## Finding the strain along [001] under uniaxial stress that gives ThTi2O6 (C2/m) a chosen maximum zone-centre phonon frequency without LO shift

The question here is at which strain along [001] under uniaxial stress the maximum zone-centre phonon frequency without LO shift of ThTi2O6 (C2/m) comes within 1.0 cm⁻¹ of 741.0 cm⁻¹. I answered it with PBEsol calculations in the unnamed code. Calculations are possible at 0, +1, +2 and +3 % only, and at no other setting.

The first run, at 0 %, gives 750.9 cm⁻¹. At the extreme setting used first, the result was too high. I therefore turned to the remaining side and ran +2 %, which gives 731.6 cm⁻¹. Drawing a straight line through the last two points puts the target at about +1.0 %. At +1 %, the closest available setting, the result is 741.0 cm⁻¹. This is within the tolerance, so I ended the search here.